Among 13 crystals that contain cadmium, one was sought with an effective electron mass of 0.072 mₑ, within 0.010 mₑ. The PBE calculations, run in GPAW, took one candidate at a time. The minimum direct gap of the candidates had been calculated before, and the values appear in the table below.

```
candidate	minimum direct gap (eV)
MgZn2CdTe4 (P3m1)	0.83
CdHg5S6 (C2)	1.30
Mg3Cd3SeS5 (P3m1)	1.63
Tl2CdSnTe4 (I-42m)	0.55
CdS (zinc blende)	1.04
MgZn5Cd2Te8 (P3m1)	0.88
MgZn2CdS4 (Pm)	1.85
ZnCdSi2O6 (R3)	2.94
Li2CdSnS4 (Pmn2_1)	1.92
Ga2CdTe4 (I-4)	1.06
Mg3CdSe2S2 (P3m1)	2.06
Zn2CdTeSe2 (P3m1)	0.50
Cd2B2O5 (P-1)	2.47
```

Among crystals that contain cadmium, a larger minimum direct gap had mostly gone together with a larger effective electron mass in earlier results. The search made use of this. The search began with Mg3Cd3SeS5, which gave 0.205 mₑ. Since the value was above the target, MgZn5Cd2Te8 was tried next, with a smaller minimum direct gap of 0.88 eV. The result was 0.084 mₑ. Fitting a straight line to the two latest results gave a minimum direct gap of about 0.81 eV. The nearest remaining candidate, MgZn2CdTe4 with 0.83 eV, yielded 0.089 mₑ. Contrary to the rule of thumb, MgZn2CdTe4 took the value further from the target. The minimum direct gap alone did not decide the outcome, and the search continued. With the result too high, the next pick was Tl2CdSnTe4, whose minimum direct gap was smaller at 0.55 eV. It gave 0.178 mₑ. The result for Tl2CdSnTe4 moved away from the target, against the rule of thumb, so the minimum direct gap was not all that counted. The search went on. With the result too high, the next pick was Zn2CdTeSe2, whose minimum direct gap was smaller at 0.50 eV. It gave 0.068 mₑ. With that result, the search had found its crystal after five runs.